## Searching crystals of two elements for a given density

Which crystal, of 11 crystals of two elements, reaches a density of 8.36 g/cm³, within 0.20 g/cm³? Candidates are calculated singly with HSE12s in the unnamed code. Each candidate's mean atomic mass, known beforehand, is given below.

```
candidate	structure	mean atomic mass (u)
SnO2	rutile	50.24
TiAl3	Cu3Au type	32.20
Ti2Ni	I4/mcm	51.48
Nb3In	P4/mmm	98.38
Cu7Si	Fm-3m	59.11
Nb2C	P-31m	65.94
Hf2Ni	I4/mcm	138.56
GeS2	rutile	45.58
HgS	rock salt	116.33
TiAl5	C2/m	30.46
RuS2	rutile	55.06
```

Earlier results for crystals of two elements show that those with a higher mean atomic mass mostly have a higher density. This guides the choice of candidate.

1. Starting with TiAl5 gives 3.14 g/cm³.
2. Below the target. Nb3In has a higher mean atomic mass, 98.38 u, and gives 8.75 g/cm³.
3. The last result is too high. A lower mean atomic mass points to Nb2C (65.94 u), which gives 7.96 g/cm³.

After three runs, no match has been found. The results and the guiding rule place the mean atomic mass of the wanted crystal between 65.94 u and 98.38 u, but no untried candidate lies in that interval. The nearest value came from Nb3In: 8.75 g/cm³.